On the choice of biaxial strain in the (010) plane that gives Ba2ScTaO6 (Pmm2) a desired minimum direct gap

The question here is at which biaxial strain in the (010) plane the minimum direct gap of Ba2ScTaO6 (Pmm2) reaches 1.267 eV, within 0.006 eV, and calculations with RPBE in GPAW 26.7.0 are used to answer it. Before these calculations were made, the structures had been relaxed with a different method, PBEsol. The search is confined to the settings -3, -2, -1 and 0 %, since these are the only ones at which a run can be made.

The first run, at 0 %, gives 1.384 eV. The search began at an end of the available settings, where the result proved too high. With every remaining option on the opposite side, the natural next step was -2 %, and it produced 1.283 eV.

Moving on in the same direction, as the last step did not go far enough, we reach -3 %, where the calculation gives 1.267 eV. At -3 % the value of 1.267 eV is close enough to 1.267 eV, and the search is complete after three runs.